Calculations with PET-OMAD-S in UPET 0.3.1 serve to find the strain along [100] under uniaxial stress that brings the volume per atom of Si2GeC (Cm) to 15.11 Å³, to within 0.01 Å³. Calculations are available only at -2.4, -1.2, 0, +1.2 and +2.4 %, so the answer must be chosen from these settings.

The first run, at 0 %, gives 15.05 Å³. The value so far is too low. Since stretching a crystal usually gives it more volume, the next run uses +2.4 %, which gives 15.18 Å³. A linear estimate places the target at about +1.1 %. At +1.2 %, the nearest available setting, the result is 15.11 Å³. With this result inside the tolerance, the search stops.